The aim is to find, among 12 crystals of space group P-6m2 that contain palladium, a crystal whose formation energy equals -0.1010 eV/atom to within 0.0200 eV/atom. Candidates are evaluated successively by PBEsol calculations with Quantum ESPRESSO. The volume per atom of each candidate, known from earlier calculations, is listed below.

```
candidate,volume per atom (Å³)
Ni2Pd,12.05
Co2Pd,12.02
CuPd2Sn,17.61
CoNiPd2,12.79
CoPd2RuGe2,13.54
Ni3Pd,11.68
FeCo2Pd,11.86
In2Ni3Pd,15.79
Co3Pd,11.64
Pd4SiGe,14.24
Sc2PdSO3,14.31
NiPd2RuGe2,13.64
```

Earlier results for crystals of space group P-6m2 that contain palladium show that those with a larger volume per atom mostly have a lower formation energy. This tendency guides the choice of candidates.

Calculation of the formation energy of CuPd2Sn, the first candidate, gives -0.1340 eV/atom. With the result too low, In2Ni3Pd is selected for its smaller volume per atom (15.79 Å³). Its calculated value is -0.0877 eV/atom. With this result, the desired crystal has been found after two runs in total.